Search among crystals that contain nickel for a target maximum zone-centre phonon frequency without LO shift

Of 11 crystals that contain nickel, one was sought with a maximum zone-centre phonon frequency without LO shift of 277 cm⁻¹, within 20 cm⁻¹. The maximum zone-centre phonon frequency without LO shift was calculated candidate by candidate, using HISS in the unnamed code. Values of volume per atom from earlier calculations, one per candidate:

```
candidate           volume per atom (Å³)
CoNi3 (Cu3Au type)                  11.1
NiPt (CsCl type)                    12.7
Nb2NiSi2 (Immm)                     13.9
NiSn (CsCl type)                    15.5
CoNi (CsCl type)                    11.4
Sr2NiCuP2 (P-6m2)                   20.2
Sr2NiCuAs2 (P-6m2)                  21.9
CoNiO2 (R-3m)                        9.4
NiAgO2 (R-3m)                       11.4
Sr2NiCuSb2 (P-6m2)                  25.7
NiCuPd4Sn2 (Pmmm)                   15.0
```

The next candidate was chosen using earlier results for crystals that contain nickel, in which a larger volume per atom mostly came with a lower maximum zone-centre phonon frequency without LO shift.

Run 1 was on Nb2NiSi2. The maximum zone-centre phonon frequency without LO shift came to 506 cm⁻¹. Since the value was too high, the next candidate needed a larger volume per atom. Sr2NiCuP2, at 20.2 Å³, was run and gave 288 cm⁻¹. That matched the target of 277 cm⁻¹ within the tolerance, and the search among crystals stopped here.